This search asks which of 8 crystals that contain arsenic has an effective electron mass of 0.29 mₑ, within 0.01 mₑ. We calculate the effective electron mass with LDA in Quantum ESPRESSO, one candidate at a time. The table below shows the band gap of each candidate, as found in earlier calculations.

| candidate | structure | band gap (eV) |
|---|---|---|
| Al5SbAs3P | R3m | 0.31 |
| Cs8Mg4Sb3AsI4 | P1 | 1.02 |
| Ga5As3P2 | I-4m2 | 0.96 |
| Ga4AsP3 | Amm2 | 1.19 |
| Ga4Sb2AsP | I-4 | 0.50 |
| Al4InSbAs4 | Imm2 | 0.86 |
| Zn4AsPH2O10 | P1 | 2.80 |
| Al4AsP3 | R3m | 1.17 |

In earlier results, crystals that contain arsenic whose band gap is larger mostly show an effective electron mass that is larger. The choice of candidates relies on this.

We start with Ga4Sb2AsP, whose effective electron mass comes out as 0.03 mₑ. Since the value is too low, we move to a larger band gap and calculate Ga4AsP3 (1.19 eV), which yields 0.33 mₑ. A linear estimate through the last two results gives a band gap of about 1.10 eV for the target. Al4AsP3, at 1.17 eV, comes closest among those left and yields 0.31 mₑ. To bring the value down, the next candidate is Cs8Mg4Sb3AsI4, with a smaller band gap of 1.02 eV. It gives 0.20 mₑ. The results so far and the search rule suggest that the wanted crystal should have a band gap between 1.02 eV and 1.17 eV. No untried candidate falls in this range, so the search stops here. Across four runs, the closest value is 0.31 mₑ, for Al4AsP3.